The density of LaIr3Ge2 (P6/mmm) is to reach 13.80 g/cm³ within 0.02 g/cm³. The strain along [1-100] under uniaxial stress needed is found by calculations with PBEsol in the unnamed code. Calculations can be run at -1.5, 0, +1.5 and +3 % and at no other settings.

Run 1 at 0 %: 13.68 g/cm³. The result is too low, and stretching a crystal usually lowers its density. The search therefore continues with -1.5 %, giving 13.79 g/cm³. The search is complete after two runs, as this result lies within tolerance.